## Finding the pressure that gives BaSrRu2O6 (Imm2) a set maximum atomic spin moment

This section looks at the maximum atomic spin moment of BaSrRu2O6 (Imm2). We look for the pressure where it equals 1.113 μB, within 0.010 μB. All runs use PBEsol in SIESTA 5.4.2. Only the following settings are possible for the runs: 0, 5, 10 and 20 GPa.

We begin with a run at 10 GPa. It gives 1.048 μB. This is too low. One run does not show which way to go. So we make a second run at 5 GPa. It gives 1.107 μB. That is close enough to the target of 1.113 μB. The search stops here.